For Ba2ZrPbO6 (P4/mmm), the strain along [001] under uniaxial stress is varied until the minimum direct gap is within 0.040 eV of 1.104 eV. All runs use PBEsol in GPAW 26.7.0. The data set contains runs at -3, -1.5, 0, +1.5 and +3 % and at no other settings.

Run 1: +1.5 %, result 0.767 eV. This is too low. A single run does not show which direction raises the value, so a second run is made at +3 %. It gives 0.601 eV. From the last two points, a straight line predicts the target at about −1.5 %. Running at −1.5 %, the nearest available value, gives 1.130 eV. That lies within the tolerance, so no further runs are made.

All runs, in chronological order:

```
strain (%)  minimum direct gap (eV)
1.5                           0.767
3                             0.601
−1.5                          1.130
```